Calculations with HSE06@PBE in GPAW are used to find, among 9 crystals that contain chlorine, one whose band gap equals 2.08 eV within 0.20 eV. One candidate is calculated at a time. The crystal structures were relaxed beforehand with r2SCAN. The mean atomic mass, known for all candidates, is given in the table below.

| candidate | structure | mean atomic mass (u) |
|---|---|---|
| Cs2Pb2Br5Cl | I4/mmm | 112 |
| Cs6IClO2 | P-6m2 | 99 |
| CsCaCl3 | cubic perovskite | 56 |
| Ca2Br3Cl | Pm | 59 |
| Rb3BiCl6 | Fm-3m | 68 |
| CsAg2BrCl2 | Cmcm | 83 |
| K2BrClO6 | R3m | 29 |
| Cs2AgAuCl6 | I4/mmm | 78 |
| Zn2Ge2N3Cl3 | R3 | 42 |

Among crystals that contain chlorine, a higher mean atomic mass has mostly gone with a smaller band gap in earlier results, and the search uses this as a guide.

The search starts with CsCaCl3, which gives 6.72 eV.

As the result exceeds the target, the next candidate should have a higher mean atomic mass. Cs6IClO2, with 99 u, yields 3.20 eV.

The value is above the target. Next comes a crystal with a higher mean atomic mass: Cs2Pb2Br5Cl, at 112 u. Its result is 2.19 eV.

As the result falls within the tolerance, this crystal is the one the search was for.